The biaxial strain in the (100) plane that gives MnFe2PdB2 (Cmm2) a chosen volume per atom

This entry records a search for the biaxial strain in the (100) plane at which MnFe2PdB2 (Cmm2) attains a volume per atom of 10.205 Å³ to within 0.020 Å³, using PET-OMat-S in UPET. For this question the available runs cover 0, +1, +2 and +3 % only.

The opening run is made at 0 % and comes out at 9.883 Å³. The value so far is too low, and since stretching a crystal usually gives it more volume, the next setting to try is +1 %, which gives 9.985 Å³. A straight line through the last two runs reaches the target at about +3.2 %. The nearest available setting is +3 %, which gives 10.192 Å³. This result lies within the tolerance, and the search ends.